We want to find the biaxial strain in the (001) plane at which CsAgF3 (I4/mcm) has a mean nearest-neighbour distance of 2.311 Å, give or take 0.001 Å. To get there, we run r2SCAN in VASP 6.6.1. We can only run it at 0, +0.8, +1.6 and +2.4 %, so those are the settings to pick from.

At 0 %, the result is 2.322 Å. Too high on the first try, and that was at the end of the range, so there is nothing further in that direction. We go to +0.8 %, which comes out at 2.317 Å. If you draw a straight line through the last two points, it reaches the target near +1.76 %. So we go to +1.6 %, the closest available, and get 2.314 Å. A straight line through the last two runs hits the target at about +2.40 %. The nearest setting we can use is +2.4 %, which gives 2.311 Å. This result meets the target within the tolerance, and with four runs made, we're finished.

Here are all the runs from above, in the order we did them.

| strain (%) | mean nearest-neighbour distance (Å) |
|---|---|
| 0 | 2.322 |
| 0.8 | 2.317 |
| 1.6 | 2.314 |
| 2.4 | 2.311 |